## GaAlN2 (P-4m2): solving for the pressure that yields a given lattice parameter c

Goal of this workflow: a lattice parameter c of 4.3253 Å (within 0.0050 Å) for GaAlN2 (P-4m2), reached by adjusting the pressure. Each run is an LDA calculation in CP2K. The settings available for a run are 0, 4, 8, 12 and 16 GPa, and nothing in between.

Our first setting is 0 GPa, which gives 4.3913 Å.

Running 8 GPa next gives 4.3351 Å. This setting was chosen because the value was too high and pressure usually shortens the lattice parameters.

The last step went the right way but not far enough, so we go further, to 16 GPa. It gives 4.2859 Å.

The results at 8 GPa and 16 GPa lie on either side of the target. A run at 12 GPa, between them, gives 4.3097 Å.

The search ends without a match. The target 4.3253 Å lies between the results for 8 GPa and 12 GPa, which are neighbouring settings, but neither result is within the tolerance. The closest is 8 GPa, with 4.3351 Å. A straight line between the two results reaches the target at about 9.5 GPa.

All runs are summarised in the following table, kept in the order in which they ran.

```
pressure (GPa),c (Å)
0,4.3913
8,4.3351
16,4.2859
12,4.3097
```